The ionisation energy of films that contain gallium: a targeted screening

The task is to find, among 11 films that contain gallium, a crystal with an ionisation energy of 5.28 eV to within 0.04 eV. Each candidate is calculated in turn with LDA in GPAW. For each candidate, the mean nearest-neighbour distance has already been calculated, and these values are collected in the following table.

| candidate | crystal structure | film | mean nearest-neighbour distance (Å) |
|---|---|---|---|
| GaAlAs2(010) | Cm | 11.9 Å | 2.42 |
| AlGaInAs3(11-20) | P3m1 | 8.1 Å | 2.45 |
| Ga3AsP2(010) | Imm2 | 17.5 Å | 2.36 |
| Ga3AlAs4(010) | Cm | 5.9 Å | 2.42 |
| Ga2InAs3(100) | Imm2 | 6.1 Å | 2.46 |
| GaAlP2(100) | Pmn2_1 | 3.8 Å | 2.28 |
| Ga2GeTe(11-20) | R3m | 4.2 Å | 2.47 |
| Ga2AsP(11-20) | R3m | 7.8 Å | 2.36 |
| Ga2O3(0001) | R-3c | 4.5 Å | 1.85 |
| Al2GaAsP2(11-20) | P3m1 | 5.9 Å | 2.35 |
| GaCuSe2(110) | I-42d | 7.8 Å | 2.33 |

For films that contain gallium, earlier results indicate that the ionisation energy is mostly lower where the mean nearest-neighbour distance is larger, and the search made use of this.

1. Starting with GaAlP2(100), the calculated ionisation energy is 6.08 eV.
2. Since the result lies above the target, we turn to a crystal with a larger mean nearest-neighbour distance, namely Ga2GeTe(11-20) (2.47 Å), which yields 5.20 eV.
3. A linear estimate from the last two results places the target near a mean nearest-neighbour distance of 2.45 Å, so we take AlGaInAs3(11-20), the closest remaining candidate at 2.45 Å, which yields 5.29 eV.

The search thus ends with this crystal as the one that was sought.